## Locating the pressure at which LiAlO2 (R-3m) reached the desired lattice parameter c

The search concerned LiAlO2 (R-3m): at which pressure would its lattice parameter c be 13.82 Å, within 0.03 Å? It was carried out with PBE in VASP. No settings other than 0, 3, 6 and 12 GPa could be used for the runs.

The value obtained in the first run, at 0 GPa, was 14.34 Å. The value obtained so far was too high. Since pressure usually shortens the lattice parameters, the next run used 6 GPa, which gave 14.06 Å. By a linear estimate through the last two points, the target lay at about 11.1 GPa. At 12 GPa, the nearest setting that could be used, the result was 13.83 Å. It fell within the tolerance, so the search stopped at this point.